### Pressure and the mean nearest-neighbour distance of GeSn4C3 (P3m1)

Calculations with rev-vdW-DF2 in VASP 6.6.1 show at which pressure the mean nearest-neighbour distance of GeSn4C3 (P3m1) comes to 2.2141 Å, within 0.0020 Å. We can compute results at 0, 2, 4 and 8 GPa, and at no other setting.

A first run at 2 GPa gives 2.2468 Å. A value that is too high calls for a change of setting. Since pressure usually brings the atoms closer together, the change went toward 4 GPa. This gave 2.2348 Å. By a linear estimate from the last two runs, the target lies near 7.4 GPa. The closest setting is 8 GPa. Its result is 2.2132 Å. This meets the target of 2.2141 Å within the tolerance. The search ends after three runs.